Which biaxial strain in the (001) plane gives Ti2Ag (I4/mmm) a volume per atom of 17.517 Å³, to within 0.020 Å³? Runs with PBE in SIESTA 5.4.2 settle the question. Only the settings -1.5, 0, +1.5 and +3 % are available for runs.

Run one uses 0 % and returns 17.413 Å³. So far the result is too low. We know that stretching a crystal usually gives it more volume. This tells us which side to search, and the next run uses +3 %, which gives 17.660 Å³. From a linear estimate, the target lies at about +1.3 %. You run the nearest setting, +1.5 %, which gives 17.529 Å³. The value is within the tolerance, and the search ends after three runs.